Target: a density of 8.30 g/cm³ within 0.40 g/cm³, among 13 crystals of space group P6_3/mmc. Each candidate is calculated in turn with PBEsol in the unnamed plane-wave code.

Known mean atomic mass of each candidate:

| candidate | mean atomic mass (u) |
|---|---|
| MgZn2 | 52 |
| YAl3 | 42 |
| Zr2O | 66 |
| CuScO2 | 35 |
| Re3Pd | 166 |
| SbSe2 | 93 |
| Ti2O | 37 |
| Hf2O | 124 |
| V | 51 |
| Cu | 64 |
| SrPtAs | 119 |
| Ti2InC | 56 |
| Ti4AlN3 | 33 |

The search is guided by earlier results for crystals of space group P6_3/mmc: where the mean atomic mass is higher, the density is mostly higher as well.

1. MgZn2 first. Its density comes out as 5.41 g/cm³.
2. Since the target is undershot, the next candidate is SbSe2, whose mean atomic mass is higher at 93 u, and it returns 6.27 g/cm³.
3. Below the target, so a higher mean atomic mass is tried next. SrPtAs, at 119 u, gives 8.56 g/cm³.

Match found after three runs: this crystal meets 8.30 g/cm³ within tolerance.